Finding the strain along [11-20] under uniaxial stress at which TiMo3N4 (P-6m2) has the desired density

The aim is to find the strain along [11-20] under uniaxial stress at which the density of TiMo3N4 (P-6m2) comes to 8.252 g/cm³, within 0.006 g/cm³. Calculations with MACE-MPA-0 in MACE 0.3.16 are used for this. The runs are restricted to the settings -1.6, -0.8, 0, +0.8 and +1.6 %. Intermediate values cannot be computed.

A first run is made at 0 %. It gives 8.188 g/cm³. It is known that stretching a crystal usually lowers its density. With the current value too low, this points to −1.6 % as the next setting, which gives 8.250 g/cm³. Since this is within the tolerance, the search is closed, having taken two runs in total.